Goal: find the biaxial strain in the (0001) plane at which the density of TaV2MoS8 (P-6m2) reaches 4.944 g/cm³, within 0.008 g/cm³. We run PBE+D3(BJ) calculations in GPAW. The only settings we can calculate are 0, +0.75, +1.5 and +2.25 %.

Starting point 0 %. Result: 5.056 g/cm³.

The current value is too high. Because stretching a crystal usually lowers its density, the search continues with +0.75 % and gets 4.996 g/cm³.

Drawing a straight line through the last two points puts the target near +1.40 %. At +1.5 %, the nearest option, we obtain 4.940 g/cm³.

The result falls within the tolerance, and the search ends.

Below, every run from this note appears in the order of execution.

<table>
<tr><th>strain (%)</th><th>density (g/cm³)</th></tr>
<tr><td>0</td><td>5.056</td></tr>
<tr><td>0.75</td><td>4.996</td></tr>
<tr><td>1.5</td><td>4.940</td></tr>
</table>